At which pressure does the exciton binding energy of CS2 (rutile) come to 1.53 eV, within 0.10 eV? Calculations with G0W0+BSE in VASP 6.6.1 are used to answer this. Before these calculations, the crystal structures were relaxed with HSE06+D3. Calculations are available only at the following settings: 0, 2, 4 and 6 GPa.

The search begins at 6 GPa, which gives 0.78 eV. With the first value too low at an end of the available range, all remaining settings lie on one side of it. Next comes 4 GPa, at which the result is 1.09 eV.

A linear estimate based on the last two runs gives about 1.2 GPa. Taking the nearest available setting, 2 GPa, the result is 1.60 eV. The result agrees with the target of 1.53 eV within the tolerance, so the search stops here.

Below, the runs set out above are listed in full, in the order in which they were made.

| pressure (GPa) | binding energy of the lowest direct exciton (eV) |
|---|---|
| 6 | 0.78 |
| 4 | 1.09 |
| 2 | 1.60 |